For ZnIn2Se4 (I-4), the biaxial strain in the (001) plane is sought at which the density equals 5.38 g/cm³ to within 0.01 g/cm³. The calculations use PBEsol in SIESTA 5.4.2. Runs may be made at -2, -1, 0, +1 and +2 %. No other settings are possible.

Starting at 0 %, the result is 5.36 g/cm³. As stretching a crystal usually lowers its density, and the present result is too low, the setting −1 % lies on the appropriate side. Its run gives 5.41 g/cm³. The settings −1 % and 0 % are adjacent, and the target, 5.38 g/cm³, falls between their results. Neither lies within the tolerance, so the search ends without a match. The nearest result is that of 0 %, 5.36 g/cm³. Linear interpolation places the target at about −0.4 %.